**Finding the biaxial strain in the (0001) plane that gives Cd2SeS (R-3m) the right density**

This search looks for the biaxial strain in the (0001) plane that brings the density of Cd2SeS (R-3m) to 6.373 g/cm³, to within 0.010 g/cm³, using PBE+D3 in CP2K. Because runs can only be performed at -1.6, -0.8, 0, +0.8 and +1.6 %, the question comes down to choosing among these settings.

To begin with, a run at -1.6 % gives 6.550 g/cm³.
So far the result is too high. Physics offers a guide here: stretching a crystal usually lowers its density. Following that hint, the next run uses -0.8 % and yields 6.492 g/cm³.
Fitting a straight line to the last two points puts the target near +0.84 %. At +0.8 %, the nearest setting available, the result is 6.378 g/cm³.
With that, the target of 6.373 g/cm³ is met within the tolerance, and three runs turned out to be enough.

Taken together, the calculations described so far appear in the following table in the order in which they were run.

```
strain (%)  density (g/cm³)
-1.6                  6.550
-0.8                  6.492
0.8                   6.378
```